Which of the silver-doped crystals that contain cobalt has the wanted change in volume per atom

The target is a change in volume per atom of 1.4 %, with a tolerance of 0.1 %, among 9 silver-doped crystals that contain cobalt. Each candidate is calculated separately with PET-OMat-S in UPET.

Here is the distance to the site's neighbours of each candidate, taken from earlier calculations:

```
candidate   crystal structure                      defect  mean distance to neighbours (Å)
CoNiSi4                  R-3m  Ag-doped, cell of 24 atoms                           2.5028
CoNi3Si8                Pm-3m  Ag-doped, cell of 24 atoms                           2.5042
Al2CoNi               Heusler  Ag-doped, cell of 32 atoms                           2.6060
CoRh                     R-3m  Ag-doped, cell of 32 atoms                           2.6789
Ti2CoAuGe2             Pmn2_1  Ag-doped, cell of 24 atoms                           2.8153
Fe2CoNi2               I4/mmm  Ag-doped, cell of 25 atoms                           2.6023
CoSi2                fluorite  Ag-doped, cell of 24 atoms                           2.5152
CoCuSi4                  R-3m  Ag-doped, cell of 24 atoms                           2.5344
Co3NiSi8                Pm-3m  Ag-doped, cell of 48 atoms                           2.5066
```

In earlier results for silver-doped crystals that contain cobalt, the distance to the site's neighbours and the change in volume per atom mostly move in opposite directions. A larger distance to the site's neighbours therefore points to a smaller change in volume per atom, and that guides the choice.

The first candidate is Ag-doped CoNiSi4, with a change in volume per atom of 4.6 %. The result is above the target, so I moved to a crystal with a larger distance to the site's neighbours, namely Ag-doped CoRh at 2.6789 Å. It gives 0.9 %. To bring the value up, the next candidate has a smaller distance to the site's neighbours: Ag-doped Al2CoNi (2.6060 Å). The result is 2.4 %. After three runs, the search ends without a match. Going by the results so far and the rule that guided the search, the crystal we want should have a distance to the site's neighbours between 2.6060 Å and 2.6789 Å, but none of the untried candidates falls in that window. The closest result was that of Ag-doped CoRh, at 0.9 %.